Search over pressure for HgBr2 (Cmc2_1). Goal: lattice parameter a = 3.97 Å within 0.02 Å. Runs: rev-vdW-DF2, Quantum ESPRESSO 7.5. Runs are available only at 0, 1.5, 3 and 4.5 GPa.

First run at 0 GPa gives 4.51 Å. Because pressure usually shortens the lattice parameters, a value that is too high calls for a step toward 3 GPa. Run at 3 GPa: 3.98 Å. That meets the tolerance. No further runs needed.